We look for the biaxial strain in the (0001) plane that gives ScGa2InO6 (P-3m1) a volume per atom of 11.17 Å³, within 0.02 Å³. Each run is a PBEsol calculation in VASP. Runs were possible at a fixed set of settings only. These were -2, -1, 0, +1 and +2 %.

A first calculation at +1 % gives 11.39 Å³. It is known that stretching a crystal usually gives it more volume. With the value too high, the search turns to 0 %. The result there is 11.28 Å³. Fitting a straight line to the last two runs gives about -1.0 %. So the next run is at -1 %. It gives 11.17 Å³. That is within the tolerance, and the search ends.